Using the unnamed code and rVV10, we sought the pressure at which the lattice parameter a of CdH6C2 (P2_1/c) comes to 6.604 Å, with a tolerance of 0.030 Å. We can run at 0, 2, 4 and 6 GPa and at no other setting.

At 0 GPa, the starting value is 7.119 Å.

4 GPa is run next, because the value is too high and pressure usually shortens the lattice parameters. It gives 6.598 Å.

That matches 6.604 Å within tolerance, so the search stops here, after two runs.